The aim here is a film height of 5.124 Å for GaInSe2 (single layer), accurate to 0.004 Å, and the setting to vary is the biaxial strain in its plane. All runs use PBEsol in VASP. The calculations are limited to a fixed set of settings, namely -0.75, 0, +0.75 and +1.5 %, and no values in between are available.

At 0 %, the starting point, the result is 5.094 Å.

That is too low, and from one run we cannot tell which way to go. So we try -0.75 % as well, which gives 5.121 Å. That lies within the tolerance of the target, so the search ends here.